The question is which of 8 crystals that contain indium reaches a minimum direct gap of 4.290 eV to within 0.100 eV. Candidates are calculated one after another with HSE03 in the unnamed plane-wave code. Geometries were taken from a prior relaxation with LDA. Below is the known mean atomic mass of every candidate.

| candidate | structure | mean atomic mass (u) |
|---|---|---|
| ScAlIn2O6 | Cm | 39.8 |
| Al3GaInN5 | R3m | 33.6 |
| In2O3 | R-3c | 55.5 |
| Y3GaInN5 | R3m | 52.1 |
| In2CS | R3m | 68.4 |
| Ga2InN3 | P3m1 | 49.4 |
| Sc3GaInN5 | R3m | 38.9 |
| Lu3GaInN5 | R3m | 77.9 |

Within crystals that contain indium, the mean atomic mass and the minimum direct gap have so far tended to move in opposite directions, those with a higher mean atomic mass mostly having a smaller minimum direct gap. This informs the selection.

First to be calculated is Y3GaInN5, with 2.384 eV.

Since the value lies below the target, Al3GaInN5 is chosen for its lower mean atomic mass of 33.6 u. Its result is 4.309 eV.

The crystal sought has thus been found, and the search is complete.